**Search among elemental crystals for a target Young's modulus**

The question for this part of the work was which of 11 elemental crystals reaches a Young's modulus of 442.8 GPa, within 20.0 GPa. We answered it with EAM calculations in LAMMPS 22 Jul 2025, one candidate after another.

For each of the candidates, the mean nearest-neighbour distance is available from previous calculations, as shown below.

```
candidate	structure	mean nearest-neighbour distance (Å)
W	bcc	2.7409
Mg	bcc	3.1131
Mo	bcc	2.7281
Re	hcp	2.7395
Zr	hcp	3.1879
Ru	hcp	2.6522
Ru	fcc	2.7253
Mg	P6_3/mmc	3.1780
Ti	bcc	2.8509
Au	I4/mmm	2.8141
Co	fcc	2.5093
```

Within elemental crystals, earlier results show the mean nearest-neighbour distance and the Young's modulus moving in opposite directions for the most part, with a larger mean nearest-neighbour distance mostly meaning a lower Young's modulus, and this informed the order of the search.

A first calculation, for Mg (bcc), yielded a Young's modulus of 51.9 GPa. That was lower than wanted, so the search continued with Ru (hcp), which has a smaller mean nearest-neighbour distance at 2.6522 Å. Its result was 506.5 GPa. The last two results, joined by a straight line, suggest a mean nearest-neighbour distance of about 2.7168 Å. The nearest remaining candidate is Ru (fcc) (2.7253 Å), for which we found 516.4 GPa. Contrary to the trend we had relied on, Ru (fcc) moved the result away from the target, which tells us that more than the mean nearest-neighbour distance is at work. We went on with the search. With the value above the target, we moved to Au, whose mean nearest-neighbour distance of 2.8141 Å is larger, and found 63.5 GPa. From a linear estimate based on the last two results we expected the target near a mean nearest-neighbour distance of 2.7397 Å, so we took Re, the closest remaining candidate at 2.7395 Å, and obtained 441.6 GPa. That matches the target of 442.8 GPa, and the search was complete.